**Screening crystals that contain zinc for a given longitudinal speed of sound**

This search runs through 11 crystals that contain zinc one at a time, calculating the longitudinal speed of sound with optB88-vdW in CP2K, until one gives 2.553 km/s within 0.070 km/s.

For each candidate, the mean atomic mass is known in advance. The table lists it.

| candidate | structure | mean atomic mass (u) |
|---|---|---|
| HfZn | CsCl type | 121.94 |
| NbZn3 | Cu3Au type | 72.26 |
| YZn | CsCl type | 77.14 |
| TiZn3 | Cu3Au type | 61.00 |
| ZnGeP2 | I-42d | 49.99 |
| ZnS | rock salt | 48.72 |
| ZnS | zinc blende | 48.72 |
| ZrZn | CsCl type | 78.30 |
| ZnSiN2 | P3m1 | 30.37 |
| ZnGeSbP | I2_12_12_1 | 72.69 |
| KZnBi | P4/nmm | 104.49 |

Earlier results for crystals that contain zinc show that those with a higher mean atomic mass mostly have a lower longitudinal speed of sound. This guides the choice of candidates.

The first candidate is ZnGeSbP. Its longitudinal speed of sound comes out as 4.473 km/s. Above target, so the next candidate is KZnBi, with a higher mean atomic mass of 104.49 u. It gives 2.521 km/s. This matches 2.553 km/s within the tolerance. The search ends here.